**Determination of the shear strain between [1-100] and [11-20] at which HfS2 (CdI2 type) attains a target minimum direct gap**

Calculations with r2SCAN in VASP 6.6.1 were used to establish the shear strain between [1-100] and [11-20] at which HfS2 (CdI2 type) attained a minimum direct gap of 2.142 eV, with a tolerance of 0.005 eV. Structural relaxation had been carried out beforehand with PBE+D3(BJ), and those structures were used without change. The grid of settings comprised 0, +1.12, +2.25 and +3.38 % only.

Starting at 0 %, we obtained 2.155 eV.

Since the result from the extreme setting used first was too high, all remaining candidates lay on one side of it. The run with +1.12 % followed and yielded 2.143 eV.

With this result inside the tolerance, the search ended.